### Finding the biaxial strain in the (010) plane that gives W3MoS8 (Imm2) a target density

At which biaxial strain in the (010) plane does the density of W3MoS8 (Imm2) come to 7.194 g/cm³, within 0.020 g/cm³? To answer this, rev-vdW-DF2 calculations are run in VASP at several settings. Runs are available only at the following settings: -3, -2, -1 and 0 %.

The first run, at 0 %, gives 6.969 g/cm³. A result that is too low can be corrected with a known relation, namely that stretching a crystal usually lowers its density. Following it, the search continues at -2 %, which gives 7.195 g/cm³.

This result is within the tolerance, so the search ends here. Interpolating the results gives about -1.99 % as the setting where exactly 7.194 g/cm³ would be reached.